At what biaxial strain in the (001) plane does K2Zn6O7 (P4_2/mnm) arrive at a mean nearest-neighbour distance of 2.066 Å, give or take 0.001 Å? The search below answers this with MACE-MPA-0 calculations in MACE. Because runs can only be performed at -2.4, -1.6, -0.8 and 0 %, the question comes down to choosing among these settings.

At −2.4 %, the opening run comes out at 2.059 Å.

It is known that stretching a crystal usually moves its atoms apart. Since the value found so far is too low, the search shifts accordingly to −0.8 %, where the result is 2.066 Å.

With that, the target of 2.066 Å is met within the tolerance, and two runs turned out to be enough.